The aim here is to find the biaxial strain in the (001) plane for which TiInNi2 (Heusler) has a volume per atom of 13.840 Å³, to within 0.009 Å³. Calculations were carried out with Quantum ESPRESSO 7.5 at the PBEsol level. Runs are available at -0.75, 0, +0.75 and +1.5 % and at no other settings.

The initial setting of +1.5 % results in 13.910 Å³. Given that stretching a crystal usually gives it more volume, and that the value found so far is too high, the search continues at +0.75 %. The result there is 13.839 Å³. This lies within the tolerance, and the search ends here.